For 10 crystals that contain molybdenum, the question is which one reaches a Fermi velocity of 6.8 ×10⁵ m/s within 0.1 ×10⁵ m/s. One candidate after another is calculated with PBE+SOC, using FLEUR MaX-R8.1. The crystal structures were relaxed beforehand with PBEsol.

The mean atomic mass is already known for every candidate and is listed below.

| candidate | structure | mean atomic mass (u) |
|---|---|---|
| TiMoC2 | P-3m1 | 41.96 |
| NiMo2 | fluorite | 83.53 |
| Ti2RuMo | P4/mmm | 73.19 |
| CrMoC2 | P-3m1 | 42.99 |
| TiMo2 | CdI2 type | 79.92 |
| NbMo2 | I4/mmm | 94.94 |
| WMoC2 | P-3m1 | 75.95 |
| HfTiMo2 | P2/m | 104.56 |
| TaMo3 | P4/mmm | 117.20 |
| VMoC2 | P-3m1 | 42.73 |

Previous results show a trend within crystals that contain molybdenum: a higher mean atomic mass mostly goes with a higher Fermi velocity. The search uses this to choose.

Calculation begins with TiMo2, which gives 4.0 ×10⁵ m/s. Too low a result leads to TaMo3, a candidate with a higher mean atomic mass (117.20 u). The calculation gives 6.8 ×10⁵ m/s. With this value inside the tolerance, the search is complete after two runs.